Among 11 crystals that contain vanadium, one with a density of states near the Fermi level of 0.33 states/eV per atom within 0.02 states/eV per atom is sought. r2SCAN+D3(BJ) calculations in GPAW treat one candidate at a time. Each candidate with its known mean atomic mass:

```
candidate	structure	mean atomic mass (u)
VSe2	CdI2 type	69.6
VWS4	Cm	60.5
VReTe3S	P3m1	108.7
VSnSe2S2	P3m1	65.3
VSnSe4	P2/m	80.9
VSb2S6	R3	54.1
VSnSe2S2	Pm	65.3
VP2S6	R3	33.9
VPt2Te3Se3	P3m1	117.9
VTe2	CdI2 type	102.0
VSbS4	P2/m	50.2
```

Earlier results for crystals that contain vanadium show that those with a higher mean atomic mass mostly have a higher density of states near the Fermi level. This trend guides the choice of candidates, and it applies only to crystals that contain vanadium.

The search begins with VTe2, whose density of states near the Fermi level comes out at 0.71 states/eV per atom. Above target, so a lower mean atomic mass is needed. VWS4, at 60.5 u, gives 0.43 states/eV per atom. The last two results, joined by a straight line, point to a mean atomic mass of about 45.7 u. Of the remaining crystals, VSbS4 (50.2 u) is nearest, with 0.38 states/eV per atom. Drawing a straight line through the last two results gives a mean atomic mass near 39.9 u. VP2S6, with 33.9 u, is the closest left and gives 0.34 states/eV per atom. This crystal is the one sought, and the search ends after four runs.